Calculations with G0W0@PBE in ABINIT 10.8.3 were used to find the biaxial strain in the (0001) plane that brings the minimum direct gap of Mg2ZnO3 (P-3m1) to 5.221 eV within 0.010 eV. Prior to these calculations, the crystal structures were relaxed with PBEsol. Calculations are available only at -0.75, 0, +0.75 and +1.5 %.

The first run, at 0 %, gives 5.144 eV. This is below the target. A single run does not show which direction to take, so a second run was made at +0.75 %, giving 5.064 eV. A straight line through the last two runs reaches the target at about -0.72 %. The nearest available setting is -0.75 %, which gives 5.224 eV. -0.75 % yields 5.224 eV and thus satisfies the target of 5.221 eV. The search comprised three runs.